# Searching crystals that contain palladium for a target density

We search among 14 crystals that contain palladium for one with a density of 9.3 g/cm³ within 0.2 g/cm³, computing one candidate at a time with PET-OMat-S in UPET. We start from the mean atomic mass, which is known for all candidates:

| candidate | structure | mean atomic mass (u) |
|---|---|---|
| CuPd3 | Pmmm | 96 |
| Pd4Se | P-42_1c | 101 |
| MnNiPd2 | Pmm2 | 82 |
| Sr2Au3PdGe4 | I2_12_12_1 | 116 |
| FeCoPdPt | Pmmm | 104 |
| Cd3Pd3Sb2 | Pm | 113 |
| Co2Pd2PtSi5 | P4mm | 67 |
| Ni3PdIr4Si5Ge3 | Pm | 88 |
| PdIrSiGe | Pmn2_1 | 100 |
| LiPdPt3 | P2/m | 140 |
| Fe3Pd2 | I4/mmm | 76 |
| CoNiPd2 | Pmm2 | 83 |
| NiPd2Pt2 | Cm | 132 |
| InFePd6 | P4/mmm | 101 |

Among crystals that contain palladium, a higher mean atomic mass mostly goes with a higher density, according to earlier results. We use this to pick the next candidate.

We start with Co2Pd2PtSi5. The calculation gives 8.6 g/cm³. To raise the result, we pick Fe3Pd2, whose mean atomic mass is higher at 76 u. The calculation gives 9.4 g/cm³. This crystal matches the target of 9.3 g/cm³, and the search stops after two runs.